**Finding the biaxial strain in the (001) plane that gives Zn2Te3O8 (C2/c) a chosen minimum direct gap**

For Zn2Te3O8 (C2/c) I look for the biaxial strain in the (001) plane at which the minimum direct gap comes to 3.37 eV, within 0.01 eV, using PBEsol calculations in VASP. The runs I have available cover 0, +1, +2 and +3 % and nothing in between.

My first calculation is at 0 %. It gives 3.23 eV.

Since the first run sat at the edge of the range and fell short, I can only move in one direction. I take +2 % and obtain 3.37 eV.

The result lies within the tolerance of the target, so I am done after two runs.